The question is at which strain along the line at right angles to a shortest lattice vector under uniaxial stress the minimum direct gap of GaInS2 (single layer) reaches 2.056 eV, within 0.020 eV. This is answered by calculations with PBE+D3(BJ) in GPAW 26.7.0. The crystal structures had been relaxed beforehand with PBEsol, a different method from the one used here. It should be kept in mind that calculations are possible at -1.5, 0, +1.5 and +3 % and at no other settings.

The first run, at +1.5 %, gives 2.005 eV. As the result is too low and the direction is not yet clear from one point, -1.5 % was tried as well. This gives 2.210 eV.

The target is bracketed by -1.5 % and +1.5 %. At 0 %, which lies between them, 2.126 eV is obtained. Neither 0 % nor +1.5 % gives a result within tolerance, although the target of 2.056 eV lies between them and no setting exists in between. The nearer of the two is +1.5 %, at 2.005 eV. Interpolating linearly, the target would be reached at about +0.9 %.